A target minimum direct gap among crystals that contain zinc

We search 9 crystals that contain zinc for a minimum direct gap of 4.086 eV, within 0.200 eV, calculating one candidate at a time with PBE in GPAW.

We begin from the formation energies obtained in earlier calculations, shown for each candidate in the table that follows.

```
candidate    structure  formation energy (eV/atom)
MgZn2N2          P-3m1                       −0.15
Zn3CdTe4          P3m1                       −0.45
Zn2BeSeS2         P3m1                       −0.79
MgHfZnSiO6          R3                       −2.55
Zn2CdS3          I-4m2                       −0.76
MgZnF4         P-42_1m                       −2.90
Zn2BrN            P3m1                       −0.17
Zn6Te2SeS3        P3m1                       −0.63
ZnCdTeSe    I2_12_12_1                       −0.55
```

For crystals that contain zinc, earlier results indicate that the formation energy and the minimum direct gap mostly move in opposite directions, with a higher formation energy going with a smaller minimum direct gap. We let this guide the search.

1. We start with Zn3CdTe4 and obtain a minimum direct gap of 0.801 eV.
2. As this falls short, the next choice is MgHfZnSiO6, whose formation energy of −2.55 eV/atom is lower, and its result is 4.054 eV.

This is the crystal we were looking for, so the search ends here after two runs.